Which pressure brings the Fermi velocity of NbAl2 (I4/mmm) to 4.622 ×10⁵ m/s, within 0.010 ×10⁵ m/s? PBE calculations in CP2K 2026.2 are made at several settings to find out. Runs are available only at 0, 3, 6 and 9 GPa.

A first calculation at 0 GPa yields 4.516 ×10⁵ m/s. The starting setting lay at the limit of the range, and its value was below the target. All remaining candidates lay on one side of it. 6 GPa was tried next and gave 4.716 ×10⁵ m/s.

A straight line through the last two runs reaches the target at about 3.2 GPa. The nearest available setting, 3 GPa, gives 4.617 ×10⁵ m/s. The value is close enough to the target, so no further run is needed. The search took three runs.